Finding a crystal among crystals of space group P3m1 that has the wanted minimum optical phonon frequency

Which of these 11 crystals of space group P3m1 has a minimum optical phonon frequency of 33.6 cm⁻¹, within 3.0 cm⁻¹? The minimum optical phonon frequency is calculated with PET-OMat-S in UPET, one candidate at a time.

From earlier calculations, the candidates have the following values of bulk modulus:

```
candidate,bulk modulus (GPa)
CoNiPd2,173.59
Li18Ga5Si3,30.77
In4Au3Sn2,43.06
Ti2CrMo5N8,309.82
Zn3Te2Se,44.72
VCrMo4N6,314.76
BeHgS2,62.80
Co5Ag6Ir,133.06
Ni2Ru2SiGe,215.24
Mg2Cd4SeS5,51.84
NaMgGa2Ge2,45.30
```

Since earlier results for crystals of space group P3m1 show a higher bulk modulus mostly going with a higher minimum optical phonon frequency, the search follows that pattern when choosing candidates.

We start with In4Au3Sn2, which gives 27.5 cm⁻¹. That is too low, so next comes a crystal with a higher bulk modulus: BeHgS2, at 62.80 GPa. It gives 64.0 cm⁻¹. A linear estimate from the last two results points to a bulk modulus of about 46.36 GPa. The closest remaining candidate is NaMgGa2Ge2, at 45.30 GPa, and it gives 84.1 cm⁻¹. Against the rule of thumb, NaMgGa2Ge2 moved the result away from the target. The bulk modulus clearly isn't the whole story, so the search goes on. Since that is too high, we pick Zn3Te2Se, whose bulk modulus is lower at 44.72 GPa. Its result is 34.8 cm⁻¹. This crystal is the one we were after, and the search ends.